For SrCeCuO4 (I4mm), we search for the pressure that gives a lattice parameter c of 12.9007 Å, within 0.0200 Å. Each run uses PBE in VASP. We pick the answer from 0, 5, 10 and 15 GPa, because those are the only settings we can run.

The first run, at 0 GPa, gives 13.0841 Å.

With the value too high, we turn to 5 GPa, because pressure usually shortens the lattice parameters. This run gives 12.9010 Å. With this result inside the tolerance, the search is complete.